To pin down the biaxial strain in the (0001) plane at which CrSi2 (P6_422) had a maximum zone-centre phonon frequency without LO shift of 512.37 cm⁻¹, within 1.00 cm⁻¹, a series of r2SCAN runs was made in VASP 6.6.1. Only a fixed set of settings was available for the simulations: -2.25, -1.5, -0.75 and 0 %.

Starting at 0 %, the calculation returned 491.09 cm⁻¹.

The first run had used the setting at one end of the range, and its value came out too low. That left only settings on one side, so the next run used −0.75 %, which gave 496.96 cm⁻¹.

According to a linear estimate from the last two points, the target lay at about −2.72 %. The run at −2.25 %, the nearest setting, gave 511.78 cm⁻¹.

That was close enough to 512.37 cm⁻¹, and the search ended after three runs.